Matching a wanted density of states near the Fermi level in Zr2TeS3 (P3m1) by changing the biaxial strain in the (0001) plane

The question is at which biaxial strain in the (0001) plane the density of states near the Fermi level of Zr2TeS3 (P3m1) reaches 0.482 states/eV per atom, within 0.006 states/eV per atom. I answer it with PBE+rVV10L calculations in VASP 6.6.1. These values use structures that I first relax with PBE+D3(BJ). The available runs cover -3, -1.5, 0, +1.5 and +3 %, with nothing in between.

Starting at 0 %, I get a value of 0.507 states/eV per atom.

The value is too high. With only one run I cannot tell the direction, so I try +3 % next and get 0.443 states/eV per atom.

A straight line through the last two runs reaches the target at about +1.2 %. The nearest setting available is +1.5 %, and it gives 0.486 states/eV per atom.

So +1.5 % does it, with 0.486 states/eV per atom, after three runs.

Here are all of those runs in one table, in the order I made them.

| strain (%) | DOS within 0.2 eV of the Fermi level (states/eV per atom) |
|---|---|
| 0 | 0.507 |
| 3 | 0.443 |
| 1.5 | 0.486 |